**Effect of biaxial strain in the (001) plane on the band gap of BeIBr (Ima2), with a target value in view**

Question: what biaxial strain in the (001) plane gives BeIBr (Ima2) a band gap of 4.40 eV, within 0.01 eV? The runs below use PBE+D3(BJ) as implemented in the unnamed code. The settings I can compute are limited to -3.6, -2.4, -1.2 and 0 %.

My first run is at 0 %. It gives 4.46 eV. My first run used the setting at one end of the range, and its result came out too high. That leaves only settings on one side, so I ran -2.4 % next, which gives 4.34 eV. Drawing a straight line through the last two results puts the target near -1.2 %. At -1.2 %, the nearest setting, I obtain 4.40 eV. This result lies within the tolerance of the target, and I stop after three runs.